## Screening of crystals of space group C2 for a given band gap

Objective: a band gap of 1.65 eV ± 0.20 eV among 10 crystals of space group C2. Method: PBEsol in VASP, one candidate per run. Candidates and their known mean atomic masses:

| candidate | mean atomic mass (u) |
|---|---|
| Cu5Au3O4 | 81 |
| Li2Ga2TeS3 | 47 |
| B3BiO6 | 34 |
| LuYGe2O7 | 47 |
| In2Au2Te3O3 | 105 |
| Al2Ga2Bi2SbP | 96 |
| Ga2CdSe2S2 | 68 |
| LiZnPTe2Se2 | 74 |
| CrCdSi | 64 |
| Si2GePbO8 | 39 |

Earlier results for crystals of space group C2 show that those with a higher mean atomic mass mostly have a smaller band gap. This guides the choice of candidates.

The first candidate is Al2Ga2Bi2SbP. Its band gap comes out as 0.00 eV.

This is too low, so a crystal with a lower mean atomic mass is next: Ga2CdSe2S2, with 68 u. It gives 1.66 eV.

This crystal meets the target, and no further candidates need to be checked.